This search determined the biaxial strain in the (001) plane at which the in-plane stress of Zr2TaCo2Si3 (Cmc2_1) equalled 2.608 GPa within 0.500 GPa, using PET-OMat-S in UPET. Only the settings -1.6, -0.8, +0.8 and +1.6 % were open to calculation.

At -1.6 %, the starting point, the result was -5.797 GPa. The value so far was too low. Since more stretching needs more tensile stress, the next run used -0.8 %, which gave -2.880 GPa.

A linear estimate from the last two runs gave about +0.71 %, and the calculation was therefore made at +0.8 %, the nearest setting, yielding 2.597 GPa. The result lay within the tolerance around the target of 2.608 GPa, so no further run was made.

A record of all runs, kept in the order in which they were made, follows.

```
strain (%)  in-plane stress (GPa)
-1.6                       -5.797
-0.8                       -2.880
0.8                         2.597
```